## Which value of the biaxial strain in the (001) plane brings W3MoSe8 (Imm2) to the wanted strain normal to the plane

I wanted to find the biaxial strain in the (001) plane at which W3MoSe8 (Imm2) has a strain normal to the plane of 0.097 % (tolerance 0.020 %), so I ran tblite with GFN1-xTB at several settings. Any run I do has to be at one of -1, -0.5, +0.5 and +1 %, as no other settings are possible.

My first run, at +1 %, gave -0.203 %. The value so far was too low. Since a crystal that is stretched in a plane usually gets thinner across it, I knew which side to go to, and the next run at -0.5 % gave 0.102 %. That falls within the tolerance, so I did not need further runs. It took two runs in all. From an interpolation between the runs, I'd put the point of exactly 0.097 % at roughly -0.475 %.